## Choosing among crystals that contain calcium by minimum direct gap

Using CP2K with LDA, we calculate the minimum direct gap of 13 crystals that contain calcium, one at a time, looking for a value of 0.9 eV within 0.2 eV. The geometries come from an earlier relaxation with r2SCAN. The table below lists the mean atomic mass of each candidate, which is already known.

| candidate | structure | mean atomic mass (u) |
|---|---|---|
| CaCo2O4 | Pmmn | 31.71 |
| CaVAsO6 | Cm | 29.10 |
| CaTiO3 | Pnma | 27.19 |
| CaCO3 | P321 | 20.02 |
| CaCdO2 | P4/nmm | 46.12 |
| CaMg2ZnCd2Se6 | Cm | 71.06 |
| CaSe | rock salt | 59.52 |
| CaZnO2 | R-3m | 34.36 |
| CaMg2ZnCd2S6 | Cm | 47.60 |
| CaZrNi2Sb2 | R3m | 82.03 |
| CaZnO2 | I4_1/amd | 34.36 |
| CaCO3 | R-3c | 20.02 |
| Ca2SnO4 | Pbam | 37.55 |

To guide the choice, we rely on earlier results for crystals that contain calcium: where the mean atomic mass is higher, the minimum direct gap is mostly smaller.

Our first candidate, CaMg2ZnCd2S6, gives 1.8 eV. This is too high, so the next candidate should have a higher mean atomic mass: CaSe, with 59.52 u. It gives 2.9 eV. This result for CaSe goes against the rule of thumb, moving away from the target. The mean atomic mass is evidently not the only factor, so the search goes on. Since the value is too high, we try CaZrNi2Sb2, whose mean atomic mass is higher at 82.03 u. The result is 0.8 eV. As this falls within the tolerance, the search ends with this crystal, after three runs in total.